Here is how I searched 11 crystals that contain oxygen for a mean nearest-neighbour distance of 1.38 Å, to within 0.02 Å. Each candidate was calculated separately with PBE+D3(BJ) in VASP. These are the candidates, each with its known mean atomic mass:

| candidate | structure | mean atomic mass (u) |
|---|---|---|
| V2O5 | C2/m | 26 |
| HfTiGe2O8 | Pmm2 | 42 |
| CuSnO2 | Imma | 54 |
| Pb2CO2 | I-4m2 | 92 |
| TaWO4 | P-6m2 | 71 |
| CdSn3O4 | Pmm2 | 67 |
| CO2 | P4_12_12 | 15 |
| NaHg3O2 | Pmma | 109 |
| RbLiBr2O8 | R3m | 32 |
| MoO3 | Ama2 | 36 |
| MgI2O6 | P3 | 42 |

For crystals that contain oxygen, previous results suggest that a higher mean atomic mass tends to mean a larger mean nearest-neighbour distance, and I picked candidates accordingly.

1. The first crystal I calculated was TaWO4, which gave 2.07 Å.
2. That was too high. I tried CO2 next, with a mean atomic mass of 15 u, which is lower, and found 1.38 Å.

So this is the crystal I was looking for, and I stopped after two runs.